One of 8 crystals that contain selenium is wanted whose mean nearest-neighbour distance is 2.4506 Å within 0.0070 Å. The mean nearest-neighbour distance comes from r2SCAN+rVV10 runs in the unnamed plane-wave code, one crystal per run. For all candidates, the mean atomic mass is known in advance:

| candidate | structure | mean atomic mass (u) |
|---|---|---|
| Ge4Te2SeS | Pm | 82.09 |
| ZrMoSe4 | P-6m2 | 83.84 |
| SrCuSeO | Cmcm | 61.53 |
| Al8Te2Se3S3 | P3m1 | 50.26 |
| Zr3HfSe8 | P-3m1 | 90.33 |
| Ga3InSe4 | P3m1 | 79.98 |
| WSe2 | R3m | 113.93 |
| ZnCdSeS | P3m1 | 72.21 |

Among crystals that contain selenium, a higher mean atomic mass has mostly gone with a larger mean nearest-neighbour distance in earlier results, and the search uses this.

The calculation for Ge4Te2SeS, the first candidate, yields 2.5461 Å. The value exceeds the target, so the next candidate has a lower mean atomic mass. ZnCdSeS, at 72.21 u, gives 2.4446 Å. It meets the target 2.4506 Å, and the search ends with this crystal.